### Screening crystals of two elements for a target Young's modulus

This section follows a search through 15 crystals of two elements for a Young's modulus of 54.4 GPa, with a tolerance of 10.0 GPa, where each candidate was calculated in turn with MACE-MPA-0 in MACE.

Previous calculations supply the volume per atom for all candidates, listed in the table that follows.

| candidate | structure | volume per atom (Å³) |
|---|---|---|
| HfMn | CsCl type | 15.959 |
| SiC | Imm2 | 11.411 |
| PdSb | NiAs type | 21.145 |
| Ni3Ru4 | I4/mmm | 12.826 |
| Ga6O | R-3m | 21.234 |
| TaW | CsCl type | 17.086 |
| TaRh3 | Cu3Au type | 14.865 |
| In2O3 | R-3c | 13.236 |
| TaW5 | Cmmm | 16.390 |
| Mn2Co3 | Immm | 11.084 |
| GeAs | P4/mmm | 20.022 |
| CaAl2 | cubic Laves | 21.172 |
| InAs | wurtzite | 29.736 |
| GaN | rock salt | 9.694 |
| Ge3C | P-4m2 | 16.894 |

Since earlier results for crystals of two elements mostly pair a larger volume per atom with a lower Young's modulus, candidates were chosen with this in mind.

1. Starting with TaW, the calculation yields 255.9 GPa.
2. To bring the value down, the search moves to a larger volume per atom and takes InAs (29.736 Å³), which gives 58.5 GPa.

This is the crystal the search was looking for, so no further candidates were examined.